**Setting biaxial strain in the (10-10) plane so that Te (P3_121) has the wanted minimum direct gap**

Search over biaxial strain in the (10-10) plane for Te (P3_121): the minimum direct gap should come to 0.60 eV within 0.01 eV. Calculations: HSE06+D3(BJ), VASP. The calculations used structures previously relaxed with PBE. Runs are limited to -0.75, 0, +0.75 and +1.5 %.

Run 1 at -0.75 % yields 0.69 eV.

With the first run at one end of the range and its value too high, there is only one direction left to search. +0.75 % comes next and yields 0.60 eV. That is near enough to 0.60 eV, so the search ends after two runs.